This search targets a surface energy of 2.175 J/m², within 0.070 J/m², among 15 films with (010) faces. Each candidate is calculated separately with MACE-MPA-0+D3(BJ) in MACE 0.3.16.

The table lists the mean nearest-neighbour distance for every candidate, taken from previous calculations.

```
candidate,crystal structure,film,mean nearest-neighbour distance (Å)
Si2N2O(010),Cmc2_1,5.5 Å,1.636
SnSiO4(010),Cmmm,9.8 Å,1.858
Zn4CdTeSe4(010),Imm2,8.2 Å,2.472
IrAs2(010),P2_1/c,12.2 Å,2.420
YScIn2N4(010),C2/m,6.7 Å,2.178
Mg5ZnO6(010),Cmmm,12.7 Å,2.107
Al3GaSbAs3(010),Cm,4.1 Å,2.459
Au2O3(010),Fdd2,6.4 Å,1.990
Y2Si2O7(010),P2_1/c,5.4 Å,1.743
GaIn2Sb2As(010),Cm,4.5 Å,2.580
YSc2N3(010),Immm,4.6 Å,2.153
BaS2(010),C2/c,7.2 Å,2.438
TiSiN2O(010),Cc,8.7 Å,1.687
GaAlAs2(010),Cm,17.9 Å,2.444
GaAlN2(010),Cm,7.9 Å,1.867
```

Prior data on films with (010) faces link a larger mean nearest-neighbour distance with a lower surface energy in most cases. This relation directs the search. The search begins with GaAlAs2(010). Its calculated surface energy is 0.802 J/m². This is too low, so a crystal with a smaller mean nearest-neighbour distance follows: TiSiN2O(010), with 1.687 Å. It gives 1.547 J/m². Too low: the next candidate needs a smaller mean nearest-neighbour distance. Si2N2O(010), at 1.636 Å, yields 2.196 J/m². The search concludes with this crystal, which matches the target.